The question is which biaxial strain in the (111) plane gives ZnCu (CsCl type) a strain normal to the plane of −0.82 %, with a tolerance of 0.09 %. Runs with PBEsol in VASP 6.6.1 settle it. Our calculations admit no settings other than -1.5, -0.75, +0.75 and +1.5 %.

At −1.5 %, the starting point, the calculation yields 0.92 %. So far the value is too high. Given that a crystal that is stretched in a plane usually gets thinner across it, the search turns to −0.75 %, where the calculation yields 0.50 %. A linear estimate from the last two runs places the target near +1.61 %. We run at +1.5 %, the closest available setting, and obtain −0.85 %. The value falls within the tolerance, which concludes the search.